At which biaxial strain in the (0001) plane does the mean nearest-neighbour distance of SiC (wurtzite) come to 1.8973 Å, within 0.0010 Å? To answer this, PBEsol calculations are run in GPAW at several settings. The set of settings for which runs can be carried out is fixed to -0.75, 0, +0.75 and +1.5 %.

The search starts at +1.5 %, where the result is 1.9041 Å. A result that is too high can be corrected with a known relation, namely that stretching a crystal usually moves its atoms apart. Following it, the search continues at +0.75 %, which gives 1.8973 Å. That is close enough to the target of 1.8973 Å, and the search stops after two runs.